# The volume per atom of AlIn5N6 (Cm) as a function of pressure, and where it meets the target

To see at which pressure AlIn5N6 (Cm) attains a volume per atom of 14.02 Å³, within 0.04 Å³, we run a sequence of calculations with PBEsol in VASP. We should keep in mind that runs can only be made at the following settings: 0, 2.5, 5, 7.5 and 10 GPa.

A first run at 0 GPa yields 14.57 Å³. The value so far is too high. Since pressure lowers the volume per atom, the next setting should lie on the side this indicates, and so we take 2.5 GPa, which gives 14.33 Å³. If we draw a straight line through the last two points, it meets the target near 5.7 GPa. We take 5 GPa, the closest setting we have, and obtain 14.11 Å³. Since the change went the right way but not far enough, the next run is at 7.5 GPa. It gives 13.90 Å³. No available setting meets the tolerance. The target of 14.02 Å³ lies between the results for the neighbouring settings 5 GPa and 7.5 GPa, yet both miss it by too much. The nearest is 5 GPa, with 14.11 Å³, and linear interpolation places the target at roughly 6.1 GPa.

In order of execution, the runs discussed so far are summarised below.

\begin{tabular}{lr}
\hline
pressure (GPa) & volume per atom (Å³) \\
\hline
0 & 14.57 \\
2.5 & 14.33 \\
5 & 14.11 \\
7.5 & 13.90 \\
\hline
\end{tabular}